### Share of Cs replaced by K required for a target formation energy in Cs2Se3 (Cmc2_1)

This memo describes a search for the share of Cs replaced by K at which Cs2Se3 (Cmc2_1) has a formation energy of -0.8233 eV/atom, within 0.0005 eV/atom. Each run is a calculation with PBE in Quantum ESPRESSO 7.5. Runs are possible at 0, 25, 50, 75 and 100 % and at no other setting.

The first run, at 25 %, gives -0.8242 eV/atom.

The value is below the target. With only one run it is not yet clear which direction raises it, so the next run is at 0 %, which gives -0.8469 eV/atom.

That step was in the wrong direction. We turn around and run at 75 %, which gives -0.8125 eV/atom.

From the last two runs, a linear estimate places the target near 51 %. The run at 50 %, the nearest available setting, gives -0.8219 eV/atom.

Between 25 % and 50 %, two adjacent settings, the result passes through -0.8233 eV/atom, yet neither setting lands within the tolerance. The closest result is -0.8242 eV/atom, from 25 %. A linear estimate places -0.8233 eV/atom at roughly 35 %.